The question for this entry: at which strain along [001] under uniaxial stress does the band gap of Ba2HfTiO6 (Amm2) reach 4.91 eV, within 0.01 eV? We answer it with PBE0 calculations in VASP. Keep in mind that the geometries were taken from a PBE relaxation done beforehand. Only -2.4, -1.2, 0, +1.2 and +2.4 % are available as settings for a run.

Our first setting is 0 %. It gives 5.07 eV.

That is too high, and a single run does not tell us which way to go, so we make a second run at −2.4 %. It gives 4.91 eV.

This is within the tolerance, and the search is complete after two runs.